# Searching crystals of space group R3m for a target volume per atom

The task is to find which of 9 crystals of space group R3m has a volume per atom of 37.946 Å³, within 1.000 Å³. We calculate the volume per atom for one candidate at a time with PET-OMat-S in UPET 0.3.1.

Before starting, here is the mean atomic mass of every candidate, taken as known.

```
candidate    mean atomic mass (u)
LiYTe2                      87.76
Zn5Se2S3                    58.10
AlIn3As4                    83.89
SiPbBi2                    163.31
Al2Ga3Sb2N3                 54.87
Sn4SeS7                     64.85
ScZnAlO4                    28.76
Mn2NiCu                     58.03
CaZrPN                      44.07
```

Among crystals of space group R3m, a higher mean atomic mass mostly goes with a larger volume per atom, according to earlier results. That helps us decide which candidate to try. Our first candidate, Sn4SeS7, gives a volume per atom of 24.671 Å³. That is too low, so we move to a crystal with a higher mean atomic mass: LiYTe2, at 87.76 u. It gives 37.615 Å³. This is the crystal we were looking for, so the search stops here.